Our target is a mean nearest-neighbour distance of 2.932 Å for La2Se2S (P-6m2), within 0.002 Å. We vary the biaxial strain in the (10-10) plane and calculate each setting with r2SCAN in VASP 6.6.1. Runs are available at -2.4, -1.2, 0, +1.2 and +2.4 % and at no other setting, so the answer must be one of these.

A first calculation at 0 % gives 2.916 Å. So far the result is too low. We know that stretching a crystal usually moves its atoms apart. This points us to +1.2 %, and the run there gives 2.928 Å.

That brings us closer without reaching the target. We go further, to +2.4 %, which gives 2.939 Å. The search ends without a match. Between the neighbouring settings +1.2 % and +2.4 % the result crosses 2.932 Å, yet both miss the tolerance. +1.2 % gives the nearest value, 2.928 Å, and the crossing lies at about +1.6 % by linear interpolation.